## Matching a given minimum direct gap among crystals that contain gallium

This section searches 9 crystals that contain gallium for one whose minimum direct gap is 1.937 eV, within 0.050 eV. Each candidate is calculated separately with LDA in GPAW. Structural relaxation preceded these calculations and was performed with r2SCAN. For each candidate, the mean atomic mass is known in advance. The values are:

<table>
<tr><th>candidate</th><th>mean atomic mass (u)</th></tr>
<tr><td>Y6ScGaN8 (P2/m)</td><td>47.51</td></tr>
<tr><td>Al2Ga3InAs6 (P3m1)</td><td>68.96</td></tr>
<tr><td>AlGaInP3 (Cm)</td><td>50.74</td></tr>
<tr><td>AlGaSbP (P3m1)</td><td>62.36</td></tr>
<tr><td>Ga8As5P3 (P2)</td><td>64.08</td></tr>
<tr><td>AlGa4As5 (R3m)</td><td>68.05</td></tr>
<tr><td>YScGaN3 (Imm2)</td><td>40.93</td></tr>
<tr><td>YAl2GaN4 (C2/m)</td><td>33.58</td></tr>
<tr><td>LuAlGa2S6 (R3)</td><td>53.38</td></tr>
</table>

Among crystals that contain gallium, earlier calculations indicate that those with a higher mean atomic mass generally have a smaller minimum direct gap, and the selection was made on this basis. Starting with LuAlGa2S6, the calculated value is 1.125 eV. The result lies below the target, so YScGaN3, whose mean atomic mass is lower at 40.93 u, is calculated next. It yields 1.526 eV. Since the result is too low, YAl2GaN4 is chosen next for its lower mean atomic mass of 33.58 u. Its calculated value is 1.914 eV. YAl2GaN4 yields 1.914 eV, which satisfies the target of 1.937 eV, and the search ends after three runs.